Which of these 9 crystals of space group I-4m2 has a minimum direct gap of 1.96 eV, to within 0.05 eV? To find out, we calculate the minimum direct gap for one candidate at a time, using r2SCAN+D3(BJ) in VASP 6.6.1. These calculations did not relax the structures themselves. The structures had already been relaxed with PBEsol.

To guide the search, we can use the mean atomic mass, which is known for all candidates. Here it is:

| candidate | mean atomic mass (u) |
|---|---|
| Al2Ga2InAs5 | 68.28 |
| MgZn2SeS2 | 49.69 |
| Mg4AsNCl2 | 32.13 |
| Mg4SbNCl2 | 37.99 |
| MgCd2SeS2 | 65.37 |
| MgZn2O3 | 33.84 |
| Al3Sb2P | 59.24 |
| Be2Cd3TeS4 | 61.11 |
| Mg4PNCl2 | 26.64 |

Among crystals of space group I-4m2, a higher mean atomic mass mostly goes together with a smaller minimum direct gap, as earlier results show. This gives us a useful hint for choosing the next candidate. To begin, we calculate Mg4AsNCl2 and obtain a minimum direct gap of 2.04 eV. To bring the value down, a crystal with a higher mean atomic mass is needed. MgZn2O3, with a mean atomic mass of 33.84 u, gives 1.95 eV. Because this result is within the tolerance, this crystal is the one we were looking for.